PBE calculations with SIESTA 5.4.2 locate the biaxial strain in the (0001) plane giving ZnS (wurtzite) a density of 4.179 g/cm³ (tolerance 0.010 g/cm³). Calculations are available only at -2.4, -1.2, 0, +1.2 and +2.4 %.

Starting at 0 % gives 4.047 g/cm³. The value is too low. Since stretching a crystal usually lowers its density, the next setting is -1.2 %, which gives 4.114 g/cm³. The last two results, joined by a straight line, meet the target near -2.4 %. At -2.4 %, the closest available setting, the value is 4.181 g/cm³. This is within tolerance of the target, and no further runs are needed.